# Finding the pressure at which AlGaAsP (Pmm2) reaches a chosen lattice parameter c

For AlGaAsP (Pmm2), the question is what pressure gives a lattice parameter c of 5.470 Å, within 0.006 Å. Runs at different settings were calculated in UPET 0.3.1 with PET-OMat-S+D3(BJ). No settings other than 0, 1.5, 3 and 4.5 GPa can be used in the calculations.

The value at 0 GPa, the first setting tried, is 5.551 Å. Because pressure usually shortens the lattice parameters, and the value at this point is too high, it makes sense to move to 3 GPa. This run gave 5.483 Å. The direction was right, but the step was not large enough, so 4.5 GPa is tried next and gives 5.453 Å. The target of 5.470 Å lies between the results for 3 GPa and 4.5 GPa, which are neighbouring settings, but neither result is within the tolerance. The closest is 3 GPa, with 5.483 Å. A straight line between the two results reaches the target at about 3.7 GPa.